## On the pressure required for a chosen lattice parameter b in Mg2ZnC3N6 (C2/m)

The aim is to find the pressure at which Mg2ZnC3N6 (C2/m) has a lattice parameter b of 9.36 Å, to within 0.04 Å. Each run uses PBEsol in the unnamed plane-wave code. Calculations are available only at 0, 4, 8 and 16 GPa.

A first calculation at 0 GPa yields 9.74 Å. The current result is too high, and pressure usually shortens the lattice parameters. This points to 4 GPa as the next setting. The run there gives 9.57 Å. The last two runs, joined by a straight line, meet the target near 8.9 GPa. Of the available settings, 8 GPa is closest. It gives 9.47 Å. By a linear estimate from the two most recent runs, the target lies at about 12.4 GPa. At 16 GPa, the nearest available setting, the result is 9.26 Å. The target of 9.36 Å falls between the results of the neighbouring settings 8 GPa and 16 GPa. Both results lie outside the tolerance, so no setting is found. Of the two, 16 GPa comes closest, with 9.26 Å. Interpolating linearly gives about 12.2 GPa.

The table gives every run in order of execution.

| pressure (GPa) | b (Å) |
|---|---|
| 0 | 9.74 |
| 4 | 9.57 |
| 8 | 9.47 |
| 16 | 9.26 |